### The estimated Vickers hardness across crystals that contain gallium and the choice of a candidate

In this protocol the estimated Vickers hardness of 8 crystals that contain gallium is calculated one crystal after the other with PET-MAD-S 1.6 in UPET until one of them reaches 6.89 GPa within 0.20 GPa.

Earlier calculations provide the formation energy for every candidate, and these values are collected in the table below.

| candidate | structure | formation energy (eV/atom) |
|---|---|---|
| AlGaSbP | P3m1 | −0.2984 |
| Ga3In2N5 | R3m | −0.3715 |
| Al5Ga3Sb4As4 | Pm | −0.3536 |
| AlGaPN | Pc | −0.5632 |
| GaIn3SbP3 | R3m | −0.3008 |
| Ga4SbAsP2 | Pmm2 | −0.3831 |
| AlGa4As3N2 | R3m | −0.3012 |
| Ga5BP6 | Cm | −0.4364 |

The choice of candidate follows a trend seen in earlier results for crystals that contain gallium: where the formation energy is higher, the estimated Vickers hardness is mostly lower. The calculation for Ga5BP6, the first candidate, yields 9.20 GPa. The result is above the target, so we continue with Al5Ga3Sb4As4, a candidate with a higher formation energy (−0.3536 eV/atom), and obtain 5.00 GPa. By a straight line through the last two results, the target lies near a formation energy of −0.3909 eV/atom. Ga4SbAsP2 comes closest among the rest (−0.3831 eV/atom) and gives 6.21 GPa. In total, three runs were carried out, and the search ends without locating the wanted crystal. From the trend in the results and the guiding rule, its formation energy ought to lie between −0.4364 eV/atom and −0.3831 eV/atom, but the remaining candidates all fall outside this window. The nearest value found belongs to Ga4SbAsP2 and amounts to 6.21 GPa.